### Finding the biaxial strain in the (001) plane at which YSc4In3N8 (Pm) reaches the wanted band gap

Goal: the biaxial strain in the (001) plane at which the band gap of YSc4In3N8 (Pm) reaches 1.986 eV, within 0.009 eV. Calculations with HSE06 in VASP answer this. Relaxation of the structures was done earlier, with r2SCAN. At present, runs can be done only at -1.6, -0.8, 0, +0.8 and +1.6 %.

Starting at -1.6 % gives 1.929 eV.

Result of the first run: too low, at the end of the range of settings. The search therefore continues on the one remaining side, with -0.8 %, which gives 1.987 eV.

This is within tolerance of the target, so the search ends.